A target band gap among films that contain zinc

Which of 11 films that contain zinc has a band gap of 0.633 eV, within 0.070 eV? We answer this one candidate at a time. Each calculation uses LDA in Quantum ESPRESSO 7.5. Each candidate's mean nearest-neighbour distance was calculated before. The values are listed here.

| candidate | crystal structure | film | mean nearest-neighbour distance (Å) |
|---|---|---|---|
| ZnHgF4(100) | Cmmm | 7.0 Å | 2.059 |
| ZnAg3(010) | C2/m | 4.3 Å | 2.644 |
| ZnO(100) | P4_2/mnm | 5.6 Å | 1.843 |
| ZnCd2Te2S(010) | Imm2 | 6.5 Å | 2.542 |
| Zn5Se2S3(11-20) | R3m | 3.8 Å | 2.251 |
| LiZnSb(11-20) | P6_3mc | 8.7 Å | 2.616 |
| Zn3Hg2Te4Se(010) | Imm2 | 6.5 Å | 2.585 |
| ZnS(10-10) | P6_3mc | 7.5 Å | 2.191 |
| ZnPt3(111) | Cu3Au type | 6.7 Å | 2.684 |
| ZnCdO2(11-20) | R3m | 5.0 Å | 1.920 |
| ZnSiAsP(11-20) | R3m | 7.7 Å | 2.239 |

For films that contain zinc, mean nearest-neighbour distances and band gaps mostly move in opposite directions in earlier results. So a larger mean nearest-neighbour distance points to a smaller band gap. The choice follows this rule. We start with ZnAg3(010). The result is 0.000 eV. The value is too low. We choose Zn5Se2S3(11-20), whose mean nearest-neighbour distance is smaller, at 2.251 Å. It returns 2.704 eV. The linear estimate from the last two results is a mean nearest-neighbour distance of about 2.552 Å. The closest remaining candidate is ZnCd2Te2S(010), with 2.542 Å. Its result is 0.834 eV. A straight line through the last two results puts the target at a mean nearest-neighbour distance of about 2.573 Å. Among those left, Zn3Hg2Te4Se(010) comes nearest, at 2.585 Å. It gives 0.718 eV. The value is too high. We choose LiZnSb(11-20), whose mean nearest-neighbour distance is larger, at 2.616 Å. It returns 0.627 eV. The result meets 0.633 eV. So this crystal is the answer.